Which of 8 crystals that contain gallium has a band gap of 3.10 eV, within 0.09 eV? The band gap is calculated with PBE in Quantum ESPRESSO for one candidate at a time.

For each candidate, the formation energy is already available from earlier calculations. Values are listed below.

| candidate | structure | formation energy (eV/atom) |
|---|---|---|
| GaSbAsP | R3m | -0.0166 |
| AlGa3In4Sb4As4 | R3m | -0.2134 |
| Ga4TeSeS2 | Pm | -0.4661 |
| Ga3In3Sb4As2 | Cm | -0.1646 |
| GaIn2Sb2As | Imm2 | -0.1523 |
| AlGa2N3 | Imm2 | -0.7683 |
| ScAl3Ga2N6 | Cm | -1.0843 |
| Ga5Sb4As | I-4m2 | -0.1815 |

Guide for the choice: in earlier results on crystals that contain gallium, those with a higher formation energy mostly had a smaller band gap. The first candidate is AlGa3In4Sb4As4, with a band gap of 0.00 eV. Below target. ScAl3Ga2N6, whose formation energy is lower at -1.0843 eV/atom, gives 3.11 eV. This crystal satisfies the search for 3.10 eV. Total: two runs.